### Control of the biaxial strain in the (0001) plane to set the density of Cd4TeSe2S (P3m1)

Calculations with PBEsol (VASP) are used to find the biaxial strain in the (0001) plane that brings the density of Cd4TeSe2S (P3m1) to 5.63 g/cm³, within 0.02 g/cm³. Calculations are available only at the following settings: -3, -1.5, 0, +1.5 and +3 %.

The first run, at 0 %, gives 5.54 g/cm³.

It is known that stretching a crystal usually lowers its density. As the value so far is too low, the search moves to -1.5 %, which gives 5.63 g/cm³.

With this result inside the tolerance, the search concludes after two runs.